**Looking through crystals that contain zirconium for a suitable transverse speed of sound**

Using VASP 6.6.1 with PBEsol, the transverse speed of sound is calculated for one candidate at a time, to find which of 12 crystals that contain zirconium has a value of 7.0 km/s, within 0.1 km/s.

The volume per atom of each candidate is already known from earlier calculations and is listed in the table below.

| candidate | structure | volume per atom (Å³) |
|---|---|---|
| Zr3TiN4 | Pm-3m | 11.29 |
| ZrVB2 | P4/mmm | 11.95 |
| ZrTi2B6 | R-3m | 9.01 |
| ZrSi3GeSnN8 | R3m | 10.27 |
| Li2ZrN2 | P-3m1 | 9.98 |
| Zr2Hf3N5 | Immm | 11.52 |
| ZrPt3 | Cu3Au type | 15.96 |
| ZrPdSn | half-Heusler | 20.93 |
| ZrInNi2 | Heusler | 15.12 |
| ZrHfCN | P4/mmm | 12.02 |
| ZrPtSi | half-Heusler | 18.65 |
| ZrNbN | P3m1 | 14.56 |

For crystals that contain zirconium, previous calculations suggest that a larger volume per atom usually goes together with a smaller value of the transverse speed of sound. The search made use of this trend.

Starting with ZrPt3, the transverse speed of sound comes out as 2.6 km/s. The result lies below the target, so Li2ZrN2 is tried next, as its volume per atom is smaller (9.98 Å³). It gives 5.2 km/s. This is too low, so the next candidate has a smaller volume per atom: ZrTi2B6, with 9.01 Å³. It gives 7.0 km/s. This matches the target of 7.0 km/s within the tolerance, so the search among the crystals ends here.